The task is to find, among 10 crystals of space group C222, one with a formation energy of −3.3737 eV/atom (within 0.0300 eV/atom). Candidates are calculated one by one using MACE-MPA-0 in MACE.

We have the mean nearest-neighbour distance for all candidates from earlier calculations. They are listed here.

| candidate | mean nearest-neighbour distance (Å) |
|---|---|
| Cr2MoGe6 | 2.6219 |
| Si2Ge3Pb | 2.4771 |
| Al8CoNiIr2 | 2.5013 |
| Cr2MoSi6 | 2.4584 |
| CuSn8Sb | 2.8350 |
| Ti2NbSi4Ge2 | 2.5550 |
| AuHgPb8 | 3.0119 |
| ZrHf2NbO8 | 2.0709 |
| TiCr2Si6 | 2.4681 |
| ScHfV2Al4Sb4 | 2.8140 |

The choice is guided by earlier results for crystals of space group C222. There, crystals with a larger mean nearest-neighbour distance mostly had a higher formation energy. The first candidate is Cr2MoGe6. Its formation energy comes out at 0.0125 eV/atom. The result is too high. We move to ZrHf2NbO8, whose mean nearest-neighbour distance is smaller at 2.0709 Å, and get −3.3705 eV/atom. Found it after two runs. The search ends.